The question is which of 9 crystals of space group P-43m reaches a maximum zone-centre phonon frequency without LO shift of 281.83 cm⁻¹ within 9.00 cm⁻¹. Each candidate gets its own PBE calculation in the unnamed code.

I list the mean nearest-neighbour distance of each candidate here, as known from earlier calculations.

```
candidate,mean nearest-neighbour distance (Å)
TaCu3S4,2.34
VCu3S4,2.25
Al3BAs4,2.28
SiSn3C4,2.03
SiGe4Pb3,2.60
GeSn4C3,2.30
NbAu3Se4,2.55
NbCu3S4,2.34
Zn4Cu4AsP3,2.46
```

I rely on a trend seen in earlier results for crystals of space group P-43m: those with a larger mean nearest-neighbour distance mostly have a lower maximum zone-centre phonon frequency without LO shift.

For TaCu3S4, the first candidate, I get 408.76 cm⁻¹. That is too high, so I take a crystal with a larger mean nearest-neighbour distance: NbAu3Se4, with 2.55 Å. It gives 257.30 cm⁻¹. The last two results define a straight line that reaches the target at a mean nearest-neighbour distance of about 2.52 Å. Of the candidates not yet calculated, Zn4Cu4AsP3 (2.46 Å) is closest, and its result is 286.46 cm⁻¹. The result for Zn4Cu4AsP3 is 286.46 cm⁻¹, which meets the target. In total I made three runs.